Finding the biaxial strain in the (110) plane that gives RuSn2 (I4/mcm) a chosen density

Which biaxial strain in the (110) plane gives RuSn2 (I4/mcm) a density of 9.869 g/cm³, within 0.020 g/cm³? Calculations with PBEsol, carried out in VASP, settle this. No settings other than -2, -1, 0, +1 and +2 % can be run.

The first setting tried is +1 %. It gives 9.622 g/cm³.

So far the value is too low. The relevant fact is that stretching a crystal usually lowers its density. Accordingly, -1 % is tried next. Its result is 9.868 g/cm³. With this value the target is reached within the tolerance. The search is complete.